This section searches 8 crystals that contain germanium for a crystal with a band gap of 4.6 eV, allowing a deviation of 0.1 eV. Calculations with PBE+D3 in CP2K 2026.2 are carried out for one candidate after another. Earlier calculations give the mean nearest-neighbour distance of each candidate, as listed in the following table.

| candidate | mean nearest-neighbour distance (Å) |
|---|---|
| Ge4SeS7 (P3m1) | 2.4491 |
| PbGeO3 (R32) | 2.0714 |
| MgGeN2 (Pna2_1) | 1.9298 |
| SnGeSiC (Pmm2) | 2.1303 |
| Si2GeSnS8 (Pmmm) | 2.3451 |
| GeSn3C2 (Cm) | 2.2983 |
| MgGeSn2N4 (C2) | 2.0526 |
| Si3GeO8 (C2) | 1.6422 |

Among crystals that contain germanium, a larger mean nearest-neighbour distance has mostly gone with a smaller band gap in earlier results, and the search makes use of this.

The search begins with Si2GeSnS8, and the calculation gives 0.0 eV.

This is too low, so the next candidate should have a smaller mean nearest-neighbour distance: Si3GeO8, with 1.6422 Å. It gives 4.6 eV.

This crystal meets the target of 4.6 eV within the tolerance, and the search ends after two runs.